Goal: find which of 14 crystals that contain indium has a shear modulus of 141.1 GPa, within 5.0 GPa. We calculate the shear modulus one candidate at a time with PET-OMat-S+D3(BJ) in UPET 0.3.1.

The table lists the mean nearest-neighbour distance of every candidate, taken from earlier calculations.

| candidate | mean nearest-neighbour distance (Å) |
|---|---|
| Al4GaInP6 (P3m1) | 2.3681 |
| Ga6In6Te5SeS6 (P31m) | 2.5894 |
| Ga3In3Te4Se2 (Cm) | 2.6330 |
| Sc5InN6 (P4/mmm) | 2.2262 |
| Sc4InN5 (I4/m) | 2.1991 |
| Ga3InSe4 (Cm) | 2.4954 |
| Sr2Al3InS8 (Pm) | 2.3829 |
| GaIn2As2P (I-4m2) | 2.5210 |
| InBi2SbS6 (Cm) | 2.5782 |
| In2Te5 (I4/m) | 2.8696 |
| YScInN3 (Imm2) | 2.2923 |
| InSbTe2S (R3m) | 2.8538 |
| Ga2In4TeSe5 (Cm) | 2.6039 |
| AlGaInP3 (Cm) | 2.3866 |

Within crystals that contain indium, earlier results show that a larger mean nearest-neighbour distance mostly means a lower shear modulus. The search relies on this rule for these crystals only.

Starting candidate Al4GaInP6. Result: 43.3 GPa.

That is too low, so we move to a crystal with a smaller mean nearest-neighbour distance: Sc4InN5, at 2.1991 Å. It gives 139.1 GPa.

That settles it. This crystal is the one sought, found after two runs.